AgGaS2 (I-42d): reaching a target gap between filled and empty levels by varying the share of Ga replaced by In

Search for AgGaS2 (I-42d): at what share of Ga replaced by In is the gap between filled and empty levels equal to 1.55 eV, within 0.01 eV? Each run is an r2SCAN+D4 calculation in the unnamed code. Runs are available only at 0, 6.25, 10 and 25 %.

Run 1 at 0 % gives 1.61 eV. Since the first value was too high and came from an end setting, the search can only move one way. It moves to 6.25 %, which gives 1.55 eV. This meets the target. At 6.25 % the value is 1.55 eV. The search took two runs.